This page records a search among 10 crystals that contain antimony for an effective hole mass of 0.817 mₑ, with a tolerance of 0.030 mₑ. Each candidate is calculated in turn with r2SCAN+rVV10 in VASP 6.6.1. Before these calculations, all structures had been relaxed using r2SCAN+D3(BJ). The table below lists the band gap for each candidate, taken from earlier calculations.

| candidate | band gap (eV) |
|---|---|
| BiSbTeSe2 (R3m) | 0.8 |
| SbSCl (Pnma) | 1.8 |
| Bi5Sb3Se12 (Pm) | 1.1 |
| Bi2Sb4Te8Se (Cm) | 0.5 |
| AuSbP2Se6 (C2) | 1.2 |
| Sc2BiSbTe6 (Pm) | 0.8 |
| Bi2Sb2TeSe2S3 (Pm) | 0.5 |
| BiSbTe2Se (P2_1/m) | 0.3 |
| ScBiSb2Te6 (R3m) | 0.7 |
| Bi4Sb4TeSe5S6 (Pm) | 0.3 |

Earlier results for crystals that contain antimony show that those with a larger band gap mostly have a larger effective hole mass, which guides the choice. For Bi2Sb4Te8Se, the first candidate, the calculated effective hole mass is 0.154 mₑ. The result is too low. Choosing a larger band gap, we take AuSbP2Se6, whose band gap is 1.2 eV, and get 0.798 mₑ. The result meets the target of 0.817 mₑ, so this is the crystal we wanted.